The question considered here is at which biaxial strain in the (0001) plane the c-axis phonon-limited resistivity at 300 K of PdTe2 (CdI2 type) reaches 21.1 μΩ cm, to within 0.2 μΩ cm. It is answered by calculations with PBEsol in the unnamed code. The available settings are restricted to 0, +1, +2 and +3 %, and no intermediate values can be computed.

The first run, at +2 %, gives 22.8 μΩ cm. As the result is too high and its dependence on the setting is not yet known, a second run is carried out at +1 %. The value obtained is 21.4 μΩ cm. The previous step was in the correct direction but insufficient. Continuing to 0 % gives 20.6 μΩ cm. Although the target of 21.1 μΩ cm is enclosed by the results for 0 % and +1 %, two neighbouring settings, both miss the tolerance. The best available setting is therefore +1 %, with 21.4 μΩ cm. By linear interpolation, the target would be reached at about +0.6 %.